Candidates from a set of 11 crystals of space group P3m1 that contain ruthenium are calculated in turn, with MACE-MPA-0 in MACE 0.3.16, until one has a formation energy within 0.02 eV/atom of 0.20 eV/atom. The mean nearest-neighbour distance of each candidate is known from earlier calculations and is listed below.

| candidate | mean nearest-neighbour distance (Å) |
|---|---|
| CrRuWN3 | 2.0554 |
| NbRuN2 | 1.9839 |
| ZrRuMo4N6 | 2.1783 |
| Co3Cu2Ru | 2.5098 |
| CoRh7Ru6 | 2.6456 |
| CoCuRu | 2.5322 |
| Co4PtRu2Si2Ge2 | 2.3954 |
| Pt5Rh2Ru7 | 2.6530 |
| CoNiRuSi6 | 2.3386 |
| NbRuCN | 2.0977 |
| Co3Ag2Ru | 2.5403 |

For crystals of space group P3m1 that contain ruthenium, earlier results indicate that the formation energy is mostly higher where the mean nearest-neighbour distance is larger. This serves as a guide.

1. For the first candidate, Co3Ag2Ru, the calculated formation energy is 0.27 eV/atom.
2. The result exceeds the target. The next candidate should have a smaller mean nearest-neighbour distance, and Co3Cu2Ru, at 2.5098 Å, is chosen. It yields 0.11 eV/atom.
3. A value below the target calls for a larger mean nearest-neighbour distance. The choice is CoCuRu, whose mean nearest-neighbour distance is 2.5322 Å, and its result is 0.21 eV/atom.

The result matches the target of 0.20 eV/atom within the tolerance. This crystal is the one looked for.